Locating the biaxial strain in the (0001) plane that yields a desired band gap for Zn3CdS4 (P3m1)

At which biaxial strain in the (0001) plane does the band gap of Zn3CdS4 (P3m1) reach 1.429 eV, within 0.002 eV? We answer this with PBEsol calculations in VASP. The accessible settings are restricted to -1.5, 0, +1.5 and +3 %.

A first calculation at 0 % returns 1.398 eV. The value is too low. To learn which way to move, a second run at -1.5 % is made, giving 1.335 eV. The wrong direction was taken, so the next run lies on the other side, at +3 %. It gives 1.434 eV. Between 0 % and +3 % the result crosses the target, so the run at +1.5 % follows, giving 1.430 eV. No further adjustment is required, as this result meets the tolerance. An interpolation between runs gives about +1.45 % for exactly 1.429 eV.

The runs, in the order carried out, are collected in the following table.

| strain (%) | band gap (eV) |
|---|---|
| 0 | 1.398 |
| -1.5 | 1.335 |
| 3 | 1.434 |
| 1.5 | 1.430 |